Searching crystals that contain mercury for a chosen band gap

Among 10 crystals that contain mercury, one with a band gap of 0.687 eV is sought. The tolerance is 0.070 eV. Calculations run one by one with VASP and rev-vdW-DF2.

The mean nearest-neighbour distance of every candidate is known from earlier calculations. It is listed below.

\begin{tabular}{lr}
\hline
candidate & mean nearest-neighbour distance (Å) \\
\hline
Hg4Se3S (Pm) & 2.495 \\
HgPbS2 (P-6m2) & 2.602 \\
HgPbSeS (P6\_3mc) & 2.697 \\
MgHgO2 (R-3m) & 2.036 \\
HgS (P3\_221) & 2.421 \\
Hg2TeSe (C2/m) & 2.914 \\
Hg2SnTe2Se (P3m1) & 3.008 \\
GaHgSeS (R3m) & 2.518 \\
HgSbI2N (Amm2) & 2.398 \\
Hg3Bi2S2Cl8 (C2/m) & 2.611 \\
\hline
\end{tabular}

This search draws on earlier results for crystals that contain mercury. In those, the band gap was mostly smaller when the mean nearest-neighbour distance was larger. The next candidate is chosen accordingly.

For HgSbI2N, the first candidate, the band gap is 1.202 eV.

The value is too high. The search moves to a larger mean nearest-neighbour distance. For GaHgSeS, with 2.518 Å, the result is 0.000 eV.

The last two results, joined by a straight line, suggest a mean nearest-neighbour distance of about 2.449 Å. Among those left, HgS (2.421 Å) is closest, and it gives 1.151 eV.

If the last two results are joined by a straight line, the target corresponds to a mean nearest-neighbour distance of roughly 2.460 Å. Among those not yet calculated, Hg4Se3S (2.495 Å) is nearest, and the result is 0.690 eV.

This result meets the target of 0.687 eV. The search ends with this crystal.